This section finds, by PBE calculations in Quantum ESPRESSO 7.5, the biaxial strain in its plane at which the mean nearest-neighbour distance of WTe2 (single layer) comes within 0.001 Å of 2.753 Å. Calculations are available only at -1.5, -0.75, 0, +0.75 and +1.5 %.

At -1.5 %, the calculation yields 2.735 Å. The result is too low. The next setting, 0 %, was taken on the side indicated by the fact that stretching a crystal usually moves its atoms apart. It gave 2.743 Å. The straight line through the previous two results meets the target at roughly +1.88 %, so the next run is at +1.5 %, the closest setting available. It gives 2.753 Å. The deviation from the target 2.753 Å is within the tolerance, so the search stops here.